In this example we search among 8 crystals that contain tellurium. The goal is a shear modulus of 24.6 GPa, within 1.0 GPa. We run PET-OMAD-S calculations in UPET 0.3.1, one candidate after another. Before we start, let us look at what is known. Earlier calculations provide the volume per atom of each candidate. The table lists them.

| candidate | structure | volume per atom (Å³) |
|---|---|---|
| WTeO6 | P4/mmm | 14.34 |
| AlInTe2 | I4/mcm | 28.90 |
| HgTe | wurtzite | 34.61 |
| MgGeTeSe | P4/mmm | 23.30 |
| Cd4Hg4Te3Se4S | R3m | 30.23 |
| Zn3HgTe2S2 | P3m1 | 24.84 |
| Mg3ZnTe4 | P-43m | 31.95 |
| Te3Se | Im-3m | 28.68 |

Here is a useful pattern from earlier results. Among crystals that contain tellurium, the shear modulus is mostly lower when the volume per atom is larger. This guides the search.

The first candidate is Cd4Hg4Te3Se4S. Its shear modulus comes out as 12.5 GPa. The result is below what we want. We turn to AlInTe2, which has a smaller volume per atom of 28.90 Å³. Its calculation gives 16.4 GPa. A straight line through the last two results puts the target at a volume per atom of about 26.10 Å³. Of the remaining candidates, Zn3HgTe2S2 comes nearest (24.84 Å³), and it gives 19.5 GPa. This falls short of the target. Next we look for a smaller volume per atom. We take MgGeTeSe, whose volume per atom is 23.30 Å³. It yields 34.5 GPa. This search ends without finding the wanted crystal. The results so far narrow the volume per atom down to a range. The search rule narrows it in the same way. That range runs from 23.30 Å³ to 24.84 Å³. No untried candidate has a volume per atom inside it. The closest we came was Zn3HgTe2S2, at 19.5 GPa.